A band gap of 0.762 eV, to within 0.060 eV, is sought among 11 crystals of space group Imm2 that contain phosphorus. Each candidate in turn is calculated with PBE+D3(BJ) in GPAW 26.7.0. All crystal structures were relaxed beforehand with PBEsol. For every candidate, the mean atomic mass is known in advance:

```
candidate,mean atomic mass (u)
AlGa2AsP2,50.5
AlIn2As2P,72.9
GaSb2P3,67.7
GaIn4Sb3P2,95.6
GaIn2P3,65.4
AlGaInP3,50.7
Al3AsP2,36.3
Ga2InAsP2,65.2
Ga2InAs2P,72.5
In3AsP2,80.2
GaIn4P5,68.4
```

Earlier results for crystals of space group Imm2 that contain phosphorus show that those with a higher mean atomic mass mostly have a smaller band gap. This trend, which holds for crystals of space group Imm2 that contain phosphorus, guides the choice of candidates.

Beginning with AlGaInP3, the result is 1.536 eV.

This is too high, so the next candidate has a higher mean atomic mass: AlIn2As2P, with 72.9 u. It gives 0.635 eV.

A linear estimate based on the last two results puts the required mean atomic mass at about 69.8 u. The nearest candidate left is GaIn4P5, with 68.4 u, and the calculation gives 0.811 eV.

This crystal matches the target within the tolerance and is the one sought.